### Which pressure gives the target density for LiNbO3 (R-3c)

Using VASP with PBE, I looked for the pressure at which the density of LiNbO3 (R-3c) came to 4.66 g/cm³, allowing a deviation of 0.03 g/cm³. The set of settings open to calculation was 0, 5, 10 and 20 GPa, and nothing else.

I started at 0 GPa, which gave 4.53 g/cm³. Since pressure raises the density and the current value was too low, the next run went to 10 GPa. That run gave 4.80 g/cm³. From a linear estimate based on the last two runs, the target lay at about 4.8 GPa. I used 5 GPa, the nearest setting available, and got 4.67 g/cm³. Since that was close enough to 4.66 g/cm³, no further runs were needed.